**Finding the pressure that gives BN (zinc blende) a chosen transverse speed of sound**

We want to know at which pressure the transverse speed of sound of BN (zinc blende) comes to 10.554 km/s, allowing a deviation of 0.004 km/s. Calculations with PBEsol in Quantum ESPRESSO 7.5 give the answer. Calculations are available at 0, 2, 4, 6 and 8 GPa and at no other settings.

At 0 GPa, the first run gives a value of 10.514 km/s. The first run used a setting at one end of the range, and its value came out too low. Only settings on one side remain, so the next run uses 2 GPa. It gives 10.536 km/s. A linear estimate from the last two runs puts the target near 3.6 GPa. The nearest setting we can use is 4 GPa. It gives 10.556 km/s. This is within the tolerance. The search ends at 4 GPa, with a value of 10.556 km/s.